Goal: find the strain along [100] under uniaxial stress at which W3MoO12 (I4mm) has an extinction coefficient at 193 nm of 1.24 within 0.02, using r2SCAN (shifted to the evGW0@r2SCAN gap) calculations in VASP. Sampling is restricted to -2.4, -1.2, 0, +1.2 and +2.4 %, with nothing in between.

At 0 %, the first run gives 1.41. With the value above target and no direction yet known, a run at +1.2 % follows and yields 1.29. Moving further in the same direction, a run at +2.4 % yields 1.25. This falls within the tolerance, so the search for 1.24 ends with three runs.